# How to set the pressure so that GaP (wurtzite) reaches a chosen mean nearest-neighbour distance

The question is at which pressure the mean nearest-neighbour distance of GaP (wurtzite) reaches 2.3341 Å, within 0.0009 Å. I answered it with PBEsol calculations in the unnamed plane-wave code. The settings available are 0, 0.5, 1, 1.5 and 2 GPa. No other values can be run.

Starting at 0 GPa, the run gives 2.3520 Å.

The value so far is too high. Since pressure usually brings the atoms closer together, the next setting to try is 1 GPa, and that gives 2.3431 Å.

The linear estimate through the last two runs is about 2.01 GPa. Running the nearest setting, 2 GPa, gives 2.3346 Å.

The run at 2 GPa gives 2.3346 Å, which meets the target of 2.3341 Å. In all, that was three runs.